Which of 15 crystals of two elements has a Debye temperature of 1155.96 K, within 20.00 K? The Debye temperature is calculated for one candidate at a time with PET-OMat-S in UPET. The mean nearest-neighbour distance of each candidate is known from earlier calculations and is listed below.

```
candidate  structure  mean nearest-neighbour distance (Å)
V2W           I4/mmm                               2.6438
Si7Ge3         I-4m2                               2.3938
MnF2          rutile                               2.1478
Al2Ru           Fddd                               2.5927
YZn        CsCl type                               3.0995
MnCr5           Cmmm                               2.4559
CeO2        fluorite                               2.3656
SiO2            Pbcn                               1.7790
Mn4N           Pm-3m                               2.0287
VMn        CsCl type                               2.4878
Si5Pb           P3m1                               2.4094
Sr3As2          Fdd2                               3.0975
Co2Cu         I4/mmm                               2.4466
Hf3Mn         P4/mmm                               2.8307
Fe2Ir7         P-31m                               2.6559
```

In earlier results for crystals of two elements, the mean nearest-neighbour distance and the Debye temperature mostly move in opposite directions, so that a larger mean nearest-neighbour distance tends to accompany a lower Debye temperature. This informs the choice of candidate.

Si5Pb is calculated first. Its Debye temperature is 341.10 K. Since the value falls short of the target, the next candidate has a smaller mean nearest-neighbour distance. This is Mn4N (2.0287 Å), which yields 611.79 K. The value lies below the target. Moving to a smaller mean nearest-neighbour distance, the next choice is SiO2 (mean nearest-neighbour distance: 1.7790 Å), with the result 1162.18 K. This is the crystal that was sought, and the search ends here.